# Finding the biaxial strain in the (0001) plane that gives RbLaAsCl (R3m) a chosen mean nearest-neighbour distance

Our question is at what biaxial strain in the (0001) plane the mean nearest-neighbour distance of RbLaAsCl (R3m) reaches 3.101 Å, allowing a tolerance of 0.001 Å. To answer it, we run calculations with PBE+D3(BJ) in CP2K 2026.2. Only -1, -0.5, 0, +0.5 and +1 % are available as settings for the runs, and any answer must be chosen from among them.

The first run is made at 0 % and gives a value of 3.106 Å.
With a value that is too high, we can use what physics tells us to pick the next setting. In this case stretching a crystal usually moves its atoms apart, which points toward −1 %, and that setting gives 3.097 Å.
From a linear estimate based on the latest two runs, the target should be reached at about −0.56 %. We choose −0.5 % as the nearest setting and obtain 3.101 Å.
This is close enough to 3.101 Å to count as a match, so no further runs are needed. In total we made three runs.

It helps to see the runs side by side, so the table that follows collects them in the order we ran them.

```
strain (%)  mean nearest-neighbour distance (Å)
0                                         3.106
−1                                        3.097
−0.5                                      3.101
```